Searching crystals that contain zinc for a given longitudinal speed of sound

We look among 11 crystals that contain zinc for one whose longitudinal speed of sound is 5.39 km/s, to within 0.10 km/s. Each candidate is calculated separately with MACE-MPA-0 in MACE. The mean atomic mass of every candidate is already known:

```
candidate,mean atomic mass (u)
HfZn2GeO6 (R3),47.79
ZnSnSbP (Pmm2),84.21
ScZnAu6 (Cm),161.52
Zn2GaNi3 (P4/mmm),62.76
Zn3Be3Te4Se2 (P1),74.29
MgZn4CuO6 (P3m1),37.11
TiZnN2 (I-42d),35.32
MgZnCu2O4 (Pm),35.10
ZnSnCl6 (R-3),49.60
Ti2MnZnO6 (R3),31.20
MgZn4Cd3O8 (Pm),46.94
```

Earlier results on crystals that contain zinc link the two properties. Where the mean atomic mass is higher, the longitudinal speed of sound is mostly lower, and this guides which candidate to try. ScZnAu6 first. Its longitudinal speed of sound is 3.05 km/s. Since that is too low, we pick a crystal with a lower mean atomic mass, namely ZnSnSbP at 84.21 u. It gives 3.99 km/s. Below target. Next is MgZn4Cd3O8, with a lower mean atomic mass of 46.94 u. Result: 5.11 km/s. Linear estimate from the last two results: a mean atomic mass of about 37.62 u. The closest remaining candidate is MgZn4CuO6 (37.11 u). Result: 5.89 km/s. After four runs, the search ends without a match. The rule behind the search, together with the results, puts the mean atomic mass of the wanted crystal between 37.11 u and 46.94 u, and no candidate we have not yet tried lies in that interval. The nearest result was for MgZn4Cd3O8, with 5.11 km/s.